Using LAK in VASP, the minimum direct gap is calculated candidate by candidate until one of the 12 crystals of two elements comes within 0.10 eV of 0.59 eV. Before these calculations, the crystal structures had been relaxed with r2SCAN. Known values of mean atomic mass for all candidates are listed here.

```
candidate  structure  mean atomic mass (u)
TiO2          rutile                  26.6
Nb2O5           P2/m                  38.0
GaSb        wurtzite                  95.7
TiO2            Pnma                  26.6
Si5Ge           Imm2                  35.5
TiO2          P6_222                  26.6
Si5Sn3            Pm                  62.1
CdSb            Pbca                 117.1
Ag2O           Pn-3m                  77.2
In2O3           R-3c                  55.5
CdS             P3m1                  72.2
Rb3Bi          Fm-3m                 116.3
```

Within crystals of two elements, earlier results point to a smaller minimum direct gap for those with a higher mean atomic mass, in most cases. This serves as a guide in the search.

The first candidate is In2O3, and its minimum direct gap comes out as 2.12 eV.

With the result too high, GaSb follows, having a higher mean atomic mass of 95.7 u. It gives 0.60 eV.

This is the crystal that was looked for, so the search ends here.